The formation energy of 9 crystals that contain lanthanum is calculated one candidate at a time, with SevenNet-0 in SevenNet 0.13.0, until one reaches −2.8429 eV/atom within 0.1000 eV/atom. Values of the mean nearest-neighbour distance, taken from earlier calculations, are listed for all candidates.

```
candidate    structure  mean nearest-neighbour distance (Å)
LaTaPb2O6        Fm-3m                                2.250
LaLuTa2O8          P-1                                1.979
La4Sn3PbO4        I4mm                                2.625
LaSbO4          Cmc2_1                                2.059
LaLuO3            P3m1                                2.283
La2ZrPbO6          R-3                                2.225
KLaTi2O6         I-42m                                2.105
LaMnAs          P4/nmm                                2.734
La2AuSi3Ge3       Amm2                                2.612
```

For crystals that contain lanthanum, earlier results link a larger mean nearest-neighbour distance to a higher formation energy in most cases. The choice follows this rule.

Starting with LaMnAs gives a formation energy of −0.7294 eV/atom. The value lies above the target, so La2ZrPbO6 is chosen for its smaller mean nearest-neighbour distance, 2.225 Å. It yields −2.9045 eV/atom. This meets the target within the tolerance, so the search ends here with this crystal.